# Finding the biaxial strain in the (0001) plane that gives Zr2HfCrN4 (R3m) a chosen in-plane stress

This section asks what biaxial strain in the (0001) plane brings the in-plane stress of Zr2HfCrN4 (R3m) to -7.66 GPa. A tolerance of 1.00 GPa applies, and the calculations use PBE in VASP. The accessible settings are limited to -2, -1, +1 and +2 %.

Starting at -1 %, the calculation returns -4.82 GPa. The value so far is too high. It is known that more stretching needs more tensile stress. The next run therefore uses -2 %, which gives -9.99 GPa. The neighbouring settings -2 % and -1 % bracket the target of -7.66 GPa. Neither result lies within the tolerance. The closer of the two is -2 %, with -9.99 GPa. A straight line between the two results reaches the target at about -1.5 %.